At which thickness of a film with (110) faces does the surface energy of Na2BrF (P4/mmm) come to -0.066 J/m², to within 0.002 J/m²? This is answered here by PET-MAD-S 1.6 calculations using UPET 0.3.1. Calculations are available only at the settings 5.6, 8.4, 11.2 and 14 Å.

The first run, at 5.6 Å, gives 0.033 J/m². At the outermost setting used in the first run, the value came out too high, which leaves only the settings on one side. Of these, 11.2 Å is taken next and gives -0.066 J/m². The target of -0.066 J/m² is thus reached within the tolerance, and the search ends here.